The aim here is to find the biaxial strain in the (111) plane at which Si5Ge3 (P-43m) has a density of 3.260 g/cm³, give or take 0.008 g/cm³. Each run uses GFN1-xTB in tblite. Runs can be done only at -1.2, 0, +1.2 and +2.4 %, and at no other settings.

Run one is at -1.2 % and comes out at 3.311 g/cm³.

+1.2 % comes next, because the value is too high and stretching a crystal usually lowers its density. This run gives 3.203 g/cm³.

The last two runs, joined by a straight line, suggest about -0.1 %. At 0 %, the nearest setting on offer, the result is 3.257 g/cm³.

This result is within tolerance, and the search is done.